The aim is to find the biaxial strain in the (100) plane that gives GeSn (Imm2) a density of 5.398 g/cm³, to within 0.010 g/cm³. Runs with PBEsol in VASP settle the question. Runs are available only at the following settings: -1.2, 0, +1.2 and +2.4 %.

The first run, at 0 %, gives 5.553 g/cm³. At this point the value is too high. We know that stretching a crystal usually lowers its density. Following that, the next choice is +1.2 %, and the result is 5.476 g/cm³.

A straight line through the last two runs reaches the target at about +2.4 %. The nearest available setting is +2.4 %, which gives 5.400 g/cm³. That is within the tolerance, so the search ends here.